### A screen of films with (11-20) faces that contain arsenic for a chosen ionisation energy

Using VASP with PBEsol, we calculate the ionisation energy of 13 films with (11-20) faces that contain arsenic one at a time, until one reaches 4.80 eV within 0.03 eV.

Below, each candidate is listed with its band gap from earlier calculations.

| candidate | crystal structure | film | band gap (eV) |
|---|---|---|---|
| Al4AsP3(11-20) | R3m | 3.9 Å | 2.10 |
| Al3In2As5(11-20) | R3m | 4.1 Å | 1.71 |
| AlCdAsSe(11-20) | R3m | 8.2 Å | 1.67 |
| Ga3SbAs2(11-20) | P3m1 | 8.2 Å | 0.77 |
| GaInAsN(11-20) | P3m1 | 3.8 Å | 1.77 |
| Al3In2As3P2(11-20) | R3m | 4.1 Å | 1.84 |
| Al5AsP2N2(11-20) | R3m | 7.1 Å | 1.31 |
| Al2In3Sb4As(11-20) | R3m | 6.7 Å | 0.18 |
| In5As4P(11-20) | R3m | 4.3 Å | 1.54 |
| Al4SbAs2P(11-20) | R3m | 10.2 Å | 0.38 |
| Ga3AlAs4(11-20) | R3m | 4.0 Å | 1.59 |
| Ca2Y2As2C(11-20) | P-6m2 | 4.2 Å | 0.16 |
| In4SbAsP2(11-20) | – | 9 Å, As at the surface | 0.90 |

Among films with (11-20) faces that contain arsenic, a larger band gap has mostly gone with a higher ionisation energy in earlier results, and the search uses this as a guide.

First up is Ca2Y2As2C(11-20): 2.98 eV.

With the result too low, we turn to GaInAsN(11-20), which has a larger band gap (1.77 eV). Result: 5.36 eV.

A straight line through the last two results puts the target at a band gap of about 1.39 eV. Of the candidates left, Al5AsP2N2(11-20) comes nearest with 1.31 eV, and it gives 5.27 eV.

Too high. Moving to a smaller band gap, we try In4SbAsP2(11-20) (0.90 eV) and get 4.99 eV.

The linear estimate from the last two results is a band gap of about 0.62 eV. Ga3SbAs2(11-20), with 0.77 eV, is nearest among those left and gives 4.79 eV.

The search is therefore over: this crystal meets 4.80 eV.